At which pressure does GeO2 (rutile) have a lattice parameter c of 2.8642 Å? We accept a deviation of 0.0010 Å. The calculations use PET-MAD-S 1.6 in UPET 0.3.1. Only the settings 0, 3, 6, 9 and 12 GPa can be used for the runs.

We start at 6 GPa. The result is 2.8577 Å. With 3 GPa we get 2.8636 Å. We chose this setting because the last value was too low and pressure usually shortens the lattice parameters. We are close enough to 2.8642 Å now, so we stop. In total we made two runs.